To find a band gap of 1.9 eV, within 0.1 eV, among 13 crystals that contain cadmium, I ran r2SCAN calculations in GPAW for one candidate after another. The crystal structures had been relaxed with PBEsol before these calculations. The candidates and their known mean atomic masses are as follows.

```
candidate  structure  mean atomic mass (u)
HgCdTe2        P-4m2                142.05
CdPbTeSe        P3m1                131.55
Cd8Te3Se5       P3m1                104.81
ZnCd2S3       Cmc2_1                 64.40
BeCdSeS         Pmm2                 58.11
ZnCd2Te3        Imm2                112.17
Zn2CdSnO4         Pm                 53.23
CdF2        fluorite                 50.14
MgZn2CdO4         Pm                 41.43
ZnCdTe2        I-42d                108.25
CdTiO3           R32                 41.65
CdHgS2        P4/mmm                 94.28
MgCdSeS         Pmm2                 61.94
```

The choice of the next candidate is guided by earlier results for crystals that contain cadmium, in which a higher mean atomic mass mostly coincided with a smaller band gap.

The calculation for HgCdTe2, the first candidate, gives 0.4 eV.

Too low, so CdHgS2 was next, as its mean atomic mass of 94.28 u is lower. The result was 0.0 eV.

The rule of thumb failed for CdHgS2, whose result lies further from the target. Clearly the mean atomic mass is not the only influence. Since the result is below the target, I chose a crystal with a lower mean atomic mass, namely CdTiO3 (41.65 u), which gave 2.3 eV.

A linear estimate from the last two points places the target near a mean atomic mass of 50.80 u. The closest remaining candidate is CdF2, at 50.14 u, which yielded 3.7 eV.

Contrary to the expected trend, CdF2 took the result further from the target. The mean atomic mass alone does not decide the outcome. Since the result is above the target, I chose a crystal with a higher mean atomic mass, namely MgCdSeS (61.94 u), which gave 2.2 eV.

Draw a straight line through the last two points. It reaches the target at a mean atomic mass of roughly 64.30 u. ZnCd2S3, at 64.40 u, is the closest match left. It gives 1.9 eV.

The result agrees with 1.9 eV, which identifies this crystal as the one sought.